Here we have 10 crystals that contain tantalum, and we want the one whose elastic constant C33 is 289.3 GPa, give or take 10.0 GPa. The elastic constant C33 of each candidate gets calculated with PET-OMat-S in UPET, one after the other. Here is the formation energy for every candidate, taken from earlier calculations:

```
candidate,structure,formation energy (eV/atom)
Ta2Nb2CN2,I-4m2,-0.83
Ta2Nb2C3,I4/mmm,-0.61
Ta3Al2W3C4,P-3m1,-0.27
Ta4V6SiPb,P-3m1,-0.08
TaNbCr2C2,P3m1,-0.25
TiTaAl3Co3,P-4m2,-0.27
Ta2WMoP4,P3m1,-0.72
TaNbCo9W,R3m,-0.17
TaMnAl10,P312,-0.14
Ta2NbB2,P4/mbm,-0.65
```

Here is what guides the choice: among crystals that contain tantalum, a higher formation energy mostly goes with a lower elastic constant C33, going by earlier results. We start with Ta2NbB2, whose elastic constant C33 comes out as 430.2 GPa. That is too high, so a crystal with a higher formation energy comes next: Ta3Al2W3C4, with a formation energy of -0.27 eV/atom. It gives 337.9 GPa. The value is too high. A crystal with a higher formation energy is taken next, TaNbCo9W (-0.17 eV/atom), and gives 423.9 GPa. Here the rule of thumb fails, since TaNbCo9W ends up further from the target, so something besides the formation energy plays a part. Being too high, this value points to a crystal with a higher formation energy. Ta4V6SiPb, with -0.08 eV/atom, is calculated next and gives 294.0 GPa. So this is the crystal we were looking for.